A volume per atom of 25.232 Å³, within 0.700 Å³, is the target for a search among 13 crystals with the fluorite structure. The calculations use PBEsol in the unnamed plane-wave code, one candidate after another. The table lists the known mean atomic mass of every candidate.

| candidate | mean atomic mass (u) |
|---|---|
| PbO2 | 79.7 |
| MgH2 | 8.8 |
| HfSi2 | 78.2 |
| SnBr2 | 92.8 |
| ZrS2 | 51.8 |
| VH2 | 17.7 |
| SiGe2 | 57.8 |
| HfO2 | 70.2 |
| YSe2 | 82.3 |
| HgF2 | 79.5 |
| NiSi2 | 38.3 |
| CoSi2 | 38.4 |
| SnO2 | 50.2 |

Earlier results for crystals with the fluorite structure show that those with a higher mean atomic mass mostly have a larger volume per atom. This guides the choice among the candidates. For the first candidate, SnO2, the volume per atom comes out as 10.958 Å³. The value is too low. With a higher mean atomic mass of 82.3 u, YSe2 is next and gives 25.706 Å³. The result lies within the tolerance, so this crystal is the one sought. The search took two runs.